This search looks for a crystal with an ionisation energy of 4.50 eV, within 0.05 eV, among 12 films that contain carbon. Each candidate in turn gets a PBE calculation in SIESTA 5.4.2. A relaxation with PBEsol precedes these calculations and supplies the crystal structures.

Earlier calculations provide the following values of the band gap for the candidates.

| candidate | crystal structure | film | band gap (eV) |
|---|---|---|---|
| Si3C(11-20) | P3m1 | 6.7 Å | 0.152 |
| TiSiC2(11-20) | R3m | 7.9 Å | 0.669 |
| Li4PC2N3(110) | Amm2 | 6.0 Å | 3.116 |
| Si3GeSnC3(11-20) | R3m | 6.7 Å | 0.230 |
| SiCO4(110) | C222_1 | 4.4 Å | 6.325 |
| CsCNO(100) | Pnma | 7.8 Å | 4.862 |
| TaSiC2(10-10) | P6_3mc | 5.5 Å | 0.187 |
| Ge3C(11-20) | R3m | 3.6 Å | 0.479 |
| Si3Ge2C(11-20) | P3m1 | 3.6 Å | 0.533 |
| Al4C3(11-20) | R-3m | 5.0 Å | 0.224 |
| Si2GeSnC2(11-20) | P3m1 | 7.0 Å | 0.000 |
| SiC(10-10) | wurtzite | 13.3 Å, H-capped | 2.616 |

Among films that contain carbon, a larger band gap mostly goes with a higher ionisation energy, according to earlier results. The search uses this to choose among the candidates.

First, we calculate Si3GeSnC3(11-20) and obtain 4.43 eV.

This is too low, so the next candidate has a larger band gap: Ge3C(11-20), at 0.479 eV. It gives 4.51 eV.

After two runs, Ge3C(11-20) reaches 4.51 eV and so meets the target of 4.50 eV.